Density of states near the Fermi level across crystals that contain strontium: finding a match to the target

Out of 10 crystals that contain strontium, which one has a density of states near the Fermi level of 0.546 states/eV per atom within 0.010 states/eV per atom? Candidates are calculated one at a time with PBE+rVV10L in VASP 6.6.1 to answer this.

For each candidate, the mean nearest-neighbour distance is known from previous calculations and is shown below.

| candidate | structure | mean nearest-neighbour distance (Å) |
|---|---|---|
| SrTlHg2 | Heusler | 3.32 |
| Sr2TiRuO6 | I4/m | 2.11 |
| BaSrZr2Te6 | P-6m2 | 3.09 |
| SrCaHg2 | Heusler | 3.36 |
| NaSrHg2 | Heusler | 3.34 |
| Sr5AlHg4 | P4/mmm | 3.43 |
| SrZn2Sb2 | P-3m1 | 2.84 |
| SrCdHg2 | Heusler | 3.25 |
| SrGa2 | P6/mmm | 2.83 |
| Sr5AlCd4 | P4/mmm | 3.46 |

Since earlier results for crystals that contain strontium show that a larger mean nearest-neighbour distance mostly comes with a higher density of states near the Fermi level, that relation is used to decide which candidate to try.

1. The first candidate is SrCaHg2, and its density of states near the Fermi level comes out at 0.617 states/eV per atom.
2. The result is too high, so a crystal whose mean nearest-neighbour distance is smaller comes next. That is SrCdHg2 (3.25 Å), which gives 0.507 states/eV per atom.
3. From a straight line through the last two points, the target should lie at a mean nearest-neighbour distance of around 3.29 Å. SrTlHg2, at 3.32 Å, is the closest of those left and gives 0.545 states/eV per atom.

This crystal fits the requirement, so no further candidates need to be checked.